The aim is to find which of 10 crystals that contain arsenic has an elastic constant C33 of 203.6 GPa, within 5.0 GPa. The elastic constant C33 is calculated for one candidate at a time with MACE-MPA-0 in MACE.

Earlier calculations provide the volume per atom of all candidates. They are collected in the table below.

| candidate | volume per atom (Å³) |
|---|---|
| InCd2AsO2 (I4/mmm) | 18.16 |
| NaTi2AsC (P4mm) | 19.90 |
| Sr2VAsO6 (P4/mmm) | 12.18 |
| Ce2AsP (R-3m) | 25.37 |
| Cd2AsBr (P3m1) | 28.12 |
| CuSiAsS (R3m) | 19.43 |
| CrFeAs (P4/nmm) | 13.09 |
| VMnAs2 (P-3m1) | 15.85 |
| GaIn4As4P (I-4m2) | 27.90 |
| AlBiSbAs (R3m) | 25.89 |

The candidates are crystals that contain arsenic. For such crystals that contain arsenic, earlier results link a larger volume per atom with a lower elastic constant C33 in most cases. The choice relies on this link.

The first candidate is NaTi2AsC, with an elastic constant C33 of 89.4 GPa. The result is too low, so the next candidate has a smaller volume per atom: Sr2VAsO6, at 12.18 Å³. It gives 227.2 GPa. Fitting a straight line to the last two points gives a target volume per atom near 13.50 Å³. CrFeAs, with 13.09 Å³, is the nearest candidate left and gives 200.7 GPa. This is within the tolerance. The search ends after three runs with this crystal.